It was to be determined at which share of Si replaced by Ge the density of Si (C2/m) comes to 5.0 g/cm³ within 0.1 g/cm³. Calculations were performed with LAMMPS at the Tersoff level. No runs can be carried out except at 0, 37.5, 62.5, 75 and 100 %.

Initially, 37.5 % was used, and 3.4 g/cm³ was obtained. The first value lies below the target. To establish which way to proceed, a second run was carried out at 75 %. The result was 4.4 g/cm³. A straight line through the last two runs reaches the target at about 97 %. The nearest available setting, 100 %, was used next and gave 5.0 g/cm³. The tolerance is met, and the search is concluded with three runs in total.